The task: find the biaxial strain in the (001) plane at which CsSb2Se4 (P-1) has a density of 5.32 g/cm³, within 0.01 g/cm³. We use MACE-MPA-0+D3(BJ) in MACE for each run. The calculations can be done at 0, +1, +2 and +3 %. No other settings are available.

Our first setting is 0 %. It gives 5.37 g/cm³. With the value too high, we look to what we know: stretching a crystal usually lowers its density. This points to +1 %, which gives 5.32 g/cm³. Good, that is within the tolerance. No more runs are needed.